At which share of Mo replaced by Nb does the lattice parameter c of MoN (NiAs type) come to 5.78 Å, to within 0.01 Å? We answer this question with HSE06 calculations in the unnamed code. The admissible settings for a run are 0, 33.3, 50, 83.3 and 100 %. No other values can be treated.

At 33.3 %, the initial run gives 5.67 Å.

This value is too low. One run alone cannot show which way to go, so we next calculate at 83.3 %, with the result 5.78 Å.

This lies within the tolerance of the target, and the search ends here after two runs.